Target minimum direct gap among crystals that contain phosphorus

Which of 10 crystals that contain phosphorus has a minimum direct gap of 1.53 eV, to within 0.04 eV? Calculations with PBEsol in VASP, one candidate at a time, answer this. The formation energy of each candidate is already known from earlier calculations and is listed below.

```
candidate	formation energy (eV/atom)
AlIn3SbP3 (Pmm2)	-0.1984
Ga4As3P (R3m)	-0.3289
AlGaSbP (Pmm2)	-0.2289
AlGa5P6 (P31m)	-0.4247
LiBeP (P4/nmm)	-0.5980
CuP2 (P2_1/c)	-0.1552
AlGaBP3 (Imm2)	-0.2629
GaP (R-3m)	-0.2779
SrCaPI (Pmm2)	-1.1445
MgCd2AsP (P3m1)	-0.2188
```

The choice is guided by earlier results for crystals that contain phosphorus, in which candidates with a higher formation energy mostly have a smaller minimum direct gap.

Starting with MgCd2AsP, the result is 0.20 eV.

The value falls short of the target, which points to a lower formation energy. The next candidate is LiBeP, with -0.5980 eV/atom, giving 1.52 eV.

The result meets the target of 1.53 eV, so this is the crystal we wanted.